The question addressed was at what pressure the volume per atom of CuI (zinc blende) would be 25.09 Å³, with a tolerance of 0.04 Å³. It was answered by a series of LDA calculations in VASP. No settings other than 0, 0.5, 1 and 2 GPa could be used for the runs.

A first calculation was carried out at 0 GPa and gave 25.32 Å³.
The current value was too high, and because pressure lowers the volume per atom, the search turned to the side this implied. At 1 GPa the result was 24.90 Å³.
A linear estimate put the target at approximately 0.55 GPa. The closest setting that could be used was 0.5 GPa, where the result was 25.10 Å³.
The value was within the tolerance, so the search concluded after three runs.